The aim is to find the strain along [1-100] under uniaxial stress that brings the minimum direct gap of Na3Sb (P6_3/mmc) to 1.011 eV, within a tolerance of 0.007 eV. The calculations are carried out with HSE06@PBE in GPAW. The structures used here are those obtained from a relaxation with PBEsol. Only the settings 0, +1, +2 and +3 % were available for the calculations.

At 0 %, the result was 1.053 eV.

Because the first run was made at the extreme setting and its result was too high, the search can proceed in one direction only. The run at +1 % followed and gave 1.023 eV.

The direction was correct but the step too small. Continuing to +2 % gave 0.990 eV.

No available setting gives a result within the tolerance. The two settings on either side of the target of 1.011 eV are +1 % and +2 %, and the closer of them is +1 %, which gave 1.023 eV. Linear interpolation between their results indicates a setting of about +1.4 %.